At what share of Pt replaced by Au does the mean nearest-neighbour distance of Pt (fcc) reach 2.8325 Å, within 0.0070 Å? Calculations with MACE-MPA-0 in MACE are used to answer this. The available settings are limited to 0, 25, 50, 75 and 100 %.

The search begins at 100 %, with a result of 2.9462 Å. Settings on only one side remain after the first run, at an extreme setting, returned a value that is too high. Running 50 % next gives 2.8589 Å. Drawing a straight line through the last two results gives about 35 % for the target. We use 25 %, the nearest available setting, and obtain 2.8355 Å. This meets the target of 2.8325 Å within the tolerance, and no further runs are needed.